Problem: find one of 13 films that contain oxygen with an electron affinity of 4.45 eV, allowing 0.20 eV. Calculations use PBE in GPAW, one candidate at a time. The geometries used here come from an earlier relaxation with LDA.

From earlier calculations, the candidates have the following band gap:

```
candidate,crystal structure,film,band gap (eV)
Li2NbBiO6(11-20),R-3,10.3 Å,1.15
NaLiNb2O6(0001),–,"9 Å, Na at the surface",4.07
Ga2O3(100),C2/m,11.8 Å,2.47
ZrTiO4(100),I-4m2,3.9 Å,3.72
Si2N2O(010),Cmc2_1,8.2 Å,3.21
CO2(100),P4_12_12,4.0 Å,4.61
ZnSnO3(001),C2/m,17.4 Å,1.43
InCuO2(11-20),P6_3/mmc,6.6 Å,0.35
LiNbO3(0001),–,"9 Å, Li at the surface",4.08
KLiNb2O6(0001),–,"9 Å, K at the surface",2.80
HfSiO4(010),Cmmm,12.9 Å,1.69
AlGaO3(11-20),R3c,4.9 Å,2.13
Ta2O5(010),Cmmm,12.9 Å,0.98
```

The choice is guided by a trend seen in earlier results for films that contain oxygen: a larger band gap mostly comes with a smaller electron affinity.

The first candidate is ZnSnO3(001). Its electron affinity comes out as 6.22 eV.

The result exceeds the target. We therefore choose KLiNb2O6(0001), whose band gap is larger (2.80 eV), and obtain 0.50 eV.

A linear estimate based on the last two runs points to a band gap of about 1.85 eV. HfSiO4(010), at 1.69 eV, is the nearest remaining choice and gives 5.49 eV.

Linear estimate from the last two points: a band gap of about 1.92 eV. The closest remaining candidate is AlGaO3(11-20), at 2.13 eV, which gives 4.66 eV.

The line through the two most recent results reaches the target near a band gap of 2.24 eV. We take Ga2O3(100) (2.47 eV) and obtain 4.47 eV.

The search therefore ends with this crystal.